The question is at which pressure the lattice parameter c of Hf3BC2 (I4/mmm) equals 13.86 Å, to within 0.01 Å. It is answered by PBE calculations carried out in Quantum ESPRESSO. Runs are available only at the following settings: 0, 4, 8, 12 and 16 GPa.

Run 1, at 0 GPa: 14.10 Å. Because pressure usually shortens the lattice parameters, and the value obtained so far is too high, the search moves to 4 GPa. This run gives 14.01 Å. From a linear estimate the target lies at about 10.7 GPa. At 12 GPa, the nearest available setting, the value is 13.86 Å. The search is terminated: the tolerance is satisfied after three runs.